**Biaxial strain in the (001) plane as a control parameter for the strain normal to the plane of CdSe (zinc blende)**

At which biaxial strain in the (001) plane does the strain normal to the plane of CdSe (zinc blende) reach −1.2 %, within 0.1 %? This section answers the question with bond-order calculations in LAMMPS. Calculations are available only at -1, -0.5, +0.5 and +1 %.

The initial run is made at +0.5 % and gives −0.6 %. So far the value is too high. It is known that a crystal that is stretched in a plane usually gets thinner across it. The next run accordingly used +1 % and obtained −1.2 %. This meets the target −1.2 % within the tolerance, and no further run is needed.